For B2PN (P3m1), the goal is a mean nearest-neighbour distance of 1.706 Å, with a tolerance of 0.001 Å. The setting to vary is the biaxial strain in the (0001) plane, and each run is a PBE calculation in GPAW 26.7.0. The available runs cover -1.5, -0.75, 0, +0.75 and +1.5 % and nothing in between.

A first run at 0 % returns 1.700 Å. The value so far is too low. Since stretching a crystal usually moves its atoms apart, the next setting to try is +1.5 %, which gives 1.711 Å. A linear estimate from the last two results points to about +0.82 %. We run the nearest available setting, +0.75 %, and get 1.705 Å. With the target reached within the tolerance, no further runs are needed. In total the search took three runs.